**SiGe3 (R3m): reaching a target maximum zone-centre phonon frequency without LO shift by varying the biaxial strain in the (10-10) plane**

The task is to find the biaxial strain in the (10-10) plane at which SiGe3 (R3m) has a maximum zone-centre phonon frequency without LO shift of 460.58 cm⁻¹. A deviation of 2.00 cm⁻¹ is allowed. Each run uses Tersoff in LAMMPS 22 Jul 2025. The calculations can be done only at -3, -2, -1 and 0 %.

We start at −2 %. The result is 449.58 cm⁻¹. The value falls short of the target. A second run is needed to see the trend. At −1 % we get 438.49 cm⁻¹. By a straight line through the last two points, the target lies at about −3.0 %. We run at −3 %, the nearest setting. This gives 459.93 cm⁻¹. This result matches 460.58 cm⁻¹ within the tolerance. So the search is complete.